### Finding the biaxial strain in the (100) plane that gives Mg4ZnCdAs4 (Pm) the wanted density

Using PBEsol in VASP, we search for the biaxial strain in the (100) plane that gives Mg4ZnCdAs4 (Pm) a density of 4.679 g/cm³, within 0.006 g/cm³. Only the settings -1.5, -1, -0.5 and 0 % were available for the calculations.

Starting with -0.5 %, we get 4.664 g/cm³.

The value so far is too low. Since stretching a crystal usually lowers its density, the next setting should lie on the side that corrects this, so we try -1 %, which gives 4.692 g/cm³.

Neither -1 % nor -0.5 % brings the result within the tolerance, although the target of 4.679 g/cm³ lies between the two, and no setting sits between them. The best we can do is -1 %, which gives 4.692 g/cm³. Drawing a straight line between the two results, the target would be reached at about -0.77 %.